### Which share of N replaced by P gives NbN (NiAs type) the wanted density of states near the Fermi level

At which share of N replaced by P does the density of states near the Fermi level of NbN (NiAs type) come to 0.227 states/eV per atom, within 0.007 states/eV per atom? This was answered with PBE calculations in Quantum ESPRESSO 7.5. Runs were possible only at 0, 5.56, 12.5 and 25 %.

At 0 %, the first run gave 0.213 states/eV per atom. An initial value below the target, obtained at the limit of the range, left settings on only one side to try. Next was 12.5 %: 0.276 states/eV per atom. Results at 0 % and 12.5 % lay above and below the target, so 5.56 % was chosen next, giving 0.250 states/eV per atom. The target, 0.227 states/eV per atom, was bracketed by 0 % and 5.56 % but not reached within the tolerance by either. Of the two, 0 % was closer and gave 0.213 states/eV per atom. On a straight line between the results, the target fell at about 2.1 %.